Calculations with CHGNet 0.3.0+D3(BJ) in the chgnet package are used to find the share of O replaced by N at which Y2O3 (P-3m1) has a lattice parameter a of 3.6833 Å, to within 0.0006 Å. No settings other than 0, 5.56, 11.11 and 16.67 % were considered in the runs.

The first calculation, at 5.56 %, results in 3.6732 Å. The value is too low. Since one run does not show which way to go, a second run is made at 0 %, giving 3.6709 Å. Since the last step was in the wrong direction, the next run is made at 11.11 %, on the other side. This yields 3.6764 Å. The last step went the right way but not far enough, so 16.67 %, further on, is tried next. It gives 3.6830 Å. The target is thus met within the tolerance after four runs.